Target lattice parameter a for WSe2 (single layer): a search over share of Se replaced by S

I search for the share of Se replaced by S that brings the lattice parameter a of WSe2 (single layer) to 3.15 Å ± 0.01 Å, calculating with PET-OMAD-S+D3(BJ) in UPET 0.3.1. Available settings: 0, 16.7, 50, 83.3 and 100 %. Calculations at other settings are not possible.

The first run, at 50 %, gives 3.18 Å. That is too high, and one run does not show which way to go, so I try 16.7 %. It gives 3.22 Å.

From a straight line through the last two points, the target lies at roughly 75 %. I use 83.3 % and get 3.15 Å. This result lies within the tolerance of the target, and I stop after three runs.